Calculations (SevenNet-l3i5+D3(BJ), SevenNet 0.13.0) are used to find at which biaxial strain in the (001) plane the density of Si2GeSnO8 (Pm) equals 5.489 g/cm³, to within 0.008 g/cm³. No settings other than -1.5, -0.75, 0, +0.75 and +1.5 % can be run.

Run 1, at 0 %: 5.571 g/cm³.

The value so far is too high. Since stretching a crystal usually lowers its density, the next setting was taken on the side this indicates: +1.5 %, which gave 5.494 g/cm³. The value is within the tolerance, and the search was stopped here, after two runs.